### Band gap of GaIn2Sb3 (Cc) as a function of share of In replaced by Al

For GaIn2Sb3 (Cc), we look for the share of In replaced by Al that brings the band gap to 1.21 eV, to within 0.04 eV, using mBJ calculations in VASP. The structures used here had been relaxed beforehand with a different method, r2SCAN. The available settings are limited to 0, 25, 50, 75 and 100 %.

First up is 25 %, giving 0.67 eV. Since the result is below the target and one run cannot show the way, the next run is at 50 %. It comes out at 0.98 eV. A straight line through the last two runs reaches the target at about 69 %. The nearest available setting is 75 %, which gives 1.10 eV. Using a straight line through the two latest runs, the estimate is about 98 %. The nearest setting available is 100 %. Result: 1.23 eV. So the answer is 100 %, with a result of 1.23 eV. It took four runs to get there.